### Screening crystals of four elements for a specified band gap

A crystal with a band gap of 3.06 eV, within 0.20 eV, was sought among 13 crystals of four elements. The band gap was calculated for one candidate after another with G0W0@PBEsol in VASP 6.6.1. The crystal structures had been relaxed with PBEsol before these calculations were made. For each candidate, the mean atomic mass, which was known beforehand, is given in the following table.

| candidate | structure | mean atomic mass (u) |
|---|---|---|
| TaNbB2O8 | I-4m2 | 35.29 |
| ScTlSeS | P2/m | 90.09 |
| Sr2ZrSnO6 | Pmm2 | 48.12 |
| YScTa2O8 | P2 | 51.98 |
| AlGaB2N4 | Amm2 | 21.79 |
| KLaTiO4 | I4mm | 41.41 |
| InGaZnO4 | R3m | 44.85 |
| YScAl2O6 | P-3m1 | 28.38 |
| SrZrSO2 | P4/mmm | 48.58 |
| GaInAsP | P3m1 | 72.61 |
| Ca2ZrTiO6 | P4mm | 31.52 |
| YScGaN3 | P3m1 | 40.93 |
| Hf4CoIr3Sb4 | P-43m | 153.05 |

Among crystals of four elements, earlier results indicate that the band gap is mostly smaller where the mean atomic mass is higher. This served as a guide in the search.

The first candidate taken was Sr2ZrSnO6, and its band gap came out as 5.44 eV. The result exceeded the target, and ScTlSeS, whose mean atomic mass was 90.09 u, was chosen for its higher mean atomic mass. It gave 1.04 eV. A linear estimate from the last two results places the target at a mean atomic mass of about 70.82 u. The nearest remaining candidate is GaInAsP, at 72.61 u, which gave 0.99 eV. Against the rule of thumb, GaInAsP took the result further from the target. Evidently the mean atomic mass is not the only thing that matters, and the search went on. To bring the result up, SrZrSO2 was taken next, as its mean atomic mass of 48.58 u is lower. It gave 3.07 eV. This lies within the tolerance, and the search was stopped after four runs, with this crystal as the result.